For Si2GeN4 (Imma), we look for the shear strain between [010] and [001] that brings the band gap to 1.895 eV, within 0.005 eV. The runs are done with rev-vdW-DF2 in CP2K 2026.2. Before these calculations, all structures were relaxed with a different method, PBEsol. Runs can only be done at 0, +1.12, +2.25 and +3.38 %. Nothing in between is available.

The search begins at 0 %, with a result of 1.940 eV. With the first run at an extreme setting giving too high a value, there was only one way to go, and +1.12 % was run next, giving 1.929 eV. Not far enough yet, so the search moves on to +3.38 %, which gives 1.837 eV. A straight line through the last two runs reaches the target at about +2.0 %. The nearest available setting is +2.25 %, which gives 1.894 eV. The run at +2.25 % gives 1.894 eV, which meets the target, after four runs in total.